The share of S replaced by Te is sought at which the volume per atom of CuInS2 (I-42d) comes to 24.155 Å³, to within 0.500 Å³. Runs use optPBE-vdW with VASP. The entries for this crystal cover 0, 25, 50, 75 and 100 % and no other settings.

First run: 75 %, giving 29.136 Å³. Since the result exceeds the target and a single run cannot show the direction, 50 % is tried next. The result is 26.600 Å³.

A linear estimate through the last two points gives about 26 %, so the next run is at 25 %. It yields 24.341 Å³. This value is close enough to 24.155 Å³, so no further runs are needed. Total: three runs.